The question is which of 10 crystals of three elements has a band gap of 3.4 eV, within 0.2 eV. It is answered by calculating the band gap of the candidates one by one, with DD-RSH-CAM in VASP. The structures were not relaxed in these calculations. They had already been relaxed with r2SCAN.

The mean atomic mass of each candidate is already known and is listed in the following table.

| candidate | mean atomic mass (u) |
|---|---|
| SiSn5N8 (Pm) | 52.4 |
| KZnF3 (cubic perovskite) | 32.3 |
| Ta3NbO10 (P1) | 56.8 |
| Ge2PN3 (P2_1) | 36.4 |
| Ca2SiO4 (I4/mmm) | 24.6 |
| SiGe3O8 (Pmmm) | 31.2 |
| NbInO4 (P2/c) | 45.3 |
| Ga2TeS2 (I4_1md) | 66.2 |
| Ba2SiO4 (I4/mmm) | 52.4 |
| KTaO3 (cubic perovskite) | 53.6 |

For crystals of three elements, the mean atomic mass and the band gap have mostly moved in opposite directions in earlier results: a higher mean atomic mass went with a smaller band gap. The next candidate is chosen on this basis.

First, SiGe3O8 is calculated, and a value of 6.3 eV is found. The value is too high. The next candidate is therefore NbInO4, whose mean atomic mass of 45.3 u is higher, and 5.7 eV is found for it. This result is too high, so a crystal with a higher mean atomic mass is chosen next: Ta3NbO10, whose mean atomic mass is 56.8 u. It gives 5.2 eV. A higher mean atomic mass should bring the value down, so Ga2TeS2 is chosen, with 66.2 u. Its result is 3.5 eV. This crystal is therefore the one that was looked for, and the search is complete.